At which strain along [010] under uniaxial stress does the mean nearest-neighbour distance of La2WMoN6 (Pmm2) come to 2.019 Å, within 0.001 Å? This is determined with PBE in VASP. Calculations are available only at -2.4, -1.2, 0, +1.2 and +2.4 %.

A first run at -2.4 % gives 2.015 Å. The current value is too low, and stretching a crystal usually moves its atoms apart. Accordingly, -1.2 % is tried next and yields 2.017 Å.

From a straight line through the last two results, the target lies at about 0.0 %. We run at 0 %, the nearest setting available, and obtain 2.019 Å. This is within tolerance of the target, and the search ends.